Target: a lattice parameter a of 3.9039 Å for CuSbSeO (R3m), within 0.0040 Å. Parameter: pressure. Method: PBEsol in GPAW. Runs are limited to 0, 2, 4 and 8 GPa.

At 8 GPa, the calculated value is 3.8648 Å. So far the value is too low. It is known that pressure usually shortens the lattice parameters. The next setting is therefore 4 GPa, which gives 3.9012 Å. The result is within the tolerance, so no further runs are needed. Total: two runs.